This entry tracks a search for the share of In replaced by Al that brings the band gap of Ga2In3Sb5 (C2) to 0.97 eV, within 0.05 eV, using PBE+D3(BJ) calculations in GPAW. Be aware that the structures were not relaxed with the same method. The relaxation was done earlier with PBEsol. Calculations are available only at the following settings: 0, 33.3, 66.7 and 100 %.

At 33.3 %, the starting point, the result is 0.23 eV. This falls short of the target, but a single run cannot tell which way to go. A second run at 100 % gives 0.95 eV. This is within the tolerance of the target, so the search stops here after two runs.